## The band gap of crystals of three elements and the search for a match

We want a crystal with a band gap of 2.424 eV, to within 0.100 eV, from a list of 11 crystals of three elements. The calculations, with PBE in CP2K, go one candidate at a time. These calculations start from structures that had already been relaxed, using PBEsol rather than the method applied here. The following table shows the mean atomic mass of each candidate, a property available before the search begins.

\begin{tabular}{lrr}
\hline
candidate & structure & mean atomic mass (u) \\
\hline
ZnCO3 & R-3c & 25 \\
ScAlIn2 & P4/mmm & 75 \\
Sc3GaN4 & R-3m & 33 \\
ScCrGe2 & Cmcm & 61 \\
LaIrP & I4\_1md & 121 \\
MnCO3 & R-3c & 23 \\
Al5Ni3Cu4 & Cmm2 & 47 \\
Zr3Si3N8 & R3 & 34 \\
In5CuSe8 & P-42m & 91 \\
SrHf3O6 & P4/mmm & 72 \\
TiMnO3 & R3c & 30 \\
\hline
\end{tabular}

The choice of candidates is guided by what earlier results show for crystals of three elements: a higher mean atomic mass usually comes with a smaller band gap. First in line is ScAlIn2, with a result of 0.000 eV. To bring the value up toward the target, we take MnCO3, with a lower mean atomic mass of 23 u. Its result is 2.469 eV. The value now falls within the accepted range around the target, so this is the crystal the search was after.